The in-plane stress of Ta3Mo5 (Pmmm) should come to -13.5 GPa, within 1.0 GPa. The biaxial strain in the (010) plane that achieves this is sought with PBEsol in VASP 6.6.1. Runs are possible only at -3, -1.5, +1.5 and +3 %.

A first calculation at +3 % returns 9.8 GPa. So far the result is too high, and more stretching needs more tensile stress. That points to -1.5 %, which gives -6.2 GPa. Drawing a straight line through the last two results puts the target at about -3.6 %. The run at -3 %, the nearest setting, gives -13.2 GPa. That is within the tolerance of the target, so the search ends.